The task is to find the biaxial strain in the (0001) plane at which ZrHfSnS6 (P3m1) has a minimum direct gap of 1.48 eV. A deviation of 0.01 eV is allowed. Each run is a calculation with PBE+D3(BJ), done in VASP. Only the following settings can be computed: 0, +0.75, +1.5 and +2.25 %.

The first setting is 0 %. The value there is 1.54 eV. The first run used a setting at one end of the range, and its value is too high. Only settings on one side remain. The next run uses +0.75 %. It gives 1.47 eV. This meets the target of 1.48 eV within the tolerance. The search took two runs. The exact target of 1.48 eV would lie at about +0.643 %, by interpolation between the runs.